The question is at which share of Zn replaced by Cd the lattice parameter b of Mg2Zn3O5 (Cm) reaches 3.266 Å, within 0.008 Å. I answer it with LDA calculations in CP2K. Keep in mind that the setup allows 0, 33.3, 66.7 and 100 % and nothing else.

Starting at 0 %, I get a value of 3.220 Å. A value below the target came from the very first run, which used an extreme setting. Only the settings on the opposite side are left, and 33.3 % is tried next, giving 3.270 Å. It falls within the tolerance, which ends the search after two runs.